# Finding the pressure at which Si2GeO6 (C222) reaches a target volume per atom

Calculations with PBE in GPAW are used to determine the pressure at which the volume per atom of Si2GeO6 (C222) equals 14.36 Å³, within a tolerance of 0.05 Å³. The setup permits calculations at 0, 2, 4, 6 and 8 GPa, and no other values can be chosen.

Starting at 0 GPa, the value comes out as 15.11 Å³. It is known that pressure lowers the volume per atom. With the present value too high, the search therefore continues with 2 GPa, and the result is 14.85 Å³. From the last two runs, a linear estimate gives about 5.8 GPa. The next run is made at 6 GPa, the setting closest to it, with the result 14.35 Å³. Since this is within the tolerance, the search is complete.